For Hf2TiSe3S3 (single layer), runs with SCAN in GPAW search for the biaxial strain in its plane that brings the band gap to 0.81 eV, within 0.01 eV. Structures used here were relaxed beforehand with PBE. Sampling is restricted to 0, +1, +2 and +3 %, with nothing in between.

Starting at 0 % yields 0.61 eV.
With the first run at a limit of the range and its value too low, the remaining choices all lie on one side. The run at +2 % yields 0.81 eV.
This falls within the tolerance, so the search for 0.81 eV ends with two runs.